Objective: find the share of Al replaced by Ga at which the electron affinity of AlN (single layer) reaches 2.485 eV, within 0.020 eV. Method: PBE calculations in VASP. Calculations can be carried out for 0, 25, 50, 75 and 100 % only, and at no other setting.

Starting at 75 %, the calculation gives 2.881 eV. This is above the target. One run does not show which direction to go, so a second run is made at 100 %. It gives 3.135 eV.

By a linear estimate, the target lies at about 36 %. Running at the nearest available setting, 25 %, gives 2.526 eV. The last step went in the right direction but not far enough. The next run is at 0 %, further on. It gives 2.414 eV. The results for the adjacent settings 0 % and 25 % enclose 2.485 eV, yet each lies outside the tolerance. The closest result belongs to 25 % and amounts to 2.526 eV. Joining the two results by a straight line gives an estimate of about 16 % for the target.